Which of the crystals that contain platinum has the desired mean nearest-neighbour distance

The target is a mean nearest-neighbour distance of 2.2892 Å, with a tolerance of 0.0200 Å, and the candidates are 14 crystals that contain platinum. Their mean nearest-neighbour distance is calculated one by one with MACE-MPA-0 in MACE. The following table gives the mean atomic mass of each candidate, which is known beforehand.

| candidate | mean atomic mass (u) |
|---|---|
| ZnPt3O6 (Cmmm) | 75 |
| PdPtSiGe (Pm) | 101 |
| LaPt3B (P6/mmm) | 147 |
| TiPtSiGe (Pmn2_1) | 86 |
| NbNiPt (Imm2) | 116 |
| SrPd3Pt2 (Cmmm) | 133 |
| Co3PtSiS2 (R-3m) | 66 |
| AlIn5Pt3 (P3m1) | 132 |
| AlPt3 (Cu3Au type) | 153 |
| MnCo2Ni2Pt2Ru (P4/mmm) | 98 |
| PdPtTe4 (Pca2_1) | 135 |
| PtSiS (P2_13) | 85 |
| Pt3Sn (Cu3Au type) | 176 |
| Co2CuPt (Cm) | 94 |

Earlier results suggest a useful rule for crystals that contain platinum: where the mean atomic mass is higher, the mean nearest-neighbour distance is mostly larger as well. The search followed this rule in choosing candidates.

1. For Co2CuPt, the first candidate, the mean nearest-neighbour distance is 2.5381 Å.
2. With the result too high, Co3PtSiS2 is chosen next for its lower mean atomic mass of 66 u. It gives 2.2777 Å.

This value meets the target within the tolerance, so this crystal is the one being looked for.